Calculations with PBEsol in VASP are used to find which of 13 crystals that contain strontium has an effective electron mass of 0.232 mₑ. Candidates are taken one by one, and a deviation of up to 0.020 mₑ is accepted. For each candidate, the band gap is already known from previous calculations. The table lists these values.

```
candidate	structure	band gap (eV)
Sr2SiGeO6	P4/mmm	1.2
Sr5CdO6	Pmmm	2.2
Ba2SrTi3O9	Cmmm	1.8
Ba2SrSi6N2O12	P3	4.6
SrPb3Se2S2	R-3m	0.7
SrSeO4	F-43m	2.9
Ba3SrCa2O6	P-62m	2.7
Sr6GeCO2	Imm2	0.7
BaSrTiPbO6	F-43m	1.7
SrCaHfTiO6	F-43m	2.5
Sr2ZrGeO6	Amm2	2.3
Sr3SO2	P-3m1	2.1
KSrIn3P4	P-43m	0.3
```

The search relies on a trend seen in earlier results for crystals that contain strontium. Those with a larger band gap mostly have a larger effective electron mass.

The first candidate is Ba3SrCa2O6. Its effective electron mass comes out as 0.635 mₑ.

That is too high, so the next candidate has a smaller band gap: KSrIn3P4, with 0.3 eV. It gives 0.072 mₑ.

Joining the last two results by a straight line suggests a band gap of about 1.0 eV. Sr2SiGeO6, at 1.2 eV, is the nearest remaining candidate and gives 0.239 mₑ.

That settles it: this is the crystal that was looked for.